### What biaxial strain in the (001) plane gives ZnSe (zinc blende) the volume per atom we want?

At which biaxial strain in the (001) plane does the volume per atom of ZnSe (zinc blende) reach 22.84 Å³, give or take 0.03 Å³? Calculations with PBEsol in SIESTA 5.4.2 can answer that. Runs are possible at -2.4, -1.6, -0.8 and 0 %, and at no other settings.

A first calculation at -0.8 % yields 22.77 Å³.

Physics gives a clear hint here, since stretching a crystal usually gives it more volume. As the value so far is too low, the next step is 0 %, which yields 22.90 Å³. No setting hits the target. The target of 22.84 Å³ lies between the results for -0.8 % and 0 %, two neighbouring settings, yet neither comes within the tolerance. The closest is 0 %, at 22.90 Å³. A straight line between the two results would reach the target at about -0.37 %.